Which of 12 crystals of space group I4mm has a mean nearest-neighbour distance of 2.708 Å, within 0.030 Å? I calculate the mean nearest-neighbour distance with PBEsol in the unnamed plane-wave code, one candidate at a time. For all candidates, the mean atomic mass is known in advance:

<table>
<tr><th>candidate</th><th>mean atomic mass (u)</th></tr>
<tr><td>BaGa3Pt</td><td>108.3</td></tr>
<tr><td>K2TaNbO6</td><td>44.8</td></tr>
<tr><td>Fe2CoPt2</td><td>112.2</td></tr>
<tr><td>Tl2SiI5Br</td><td>127.9</td></tr>
<tr><td>Ti2NbC2N</td><td>37.8</td></tr>
<tr><td>HfTiVN3</td><td>53.2</td></tr>
<tr><td>BaIn2AuGe</td><td>127.3</td></tr>
<tr><td>LaRhGe3</td><td>91.9</td></tr>
<tr><td>HfWSi</td><td>130.1</td></tr>
<tr><td>LuVAg</td><td>111.3</td></tr>
<tr><td>Ba3SrZr2Nb2O12</td><td>53.0</td></tr>
<tr><td>HfTa2Nb2N5</td><td>79.6</td></tr>
</table>

For crystals of space group I4mm, a higher mean atomic mass has mostly gone with a larger mean nearest-neighbour distance in earlier results, and this guided my choice.

Fe2CoPt2 comes first, and its mean nearest-neighbour distance is 2.540 Å.

Too low, so next comes HfWSi with a higher mean atomic mass of 130.1 u, giving 2.687 Å.

This crystal meets the target of 2.708 Å, which ends the search.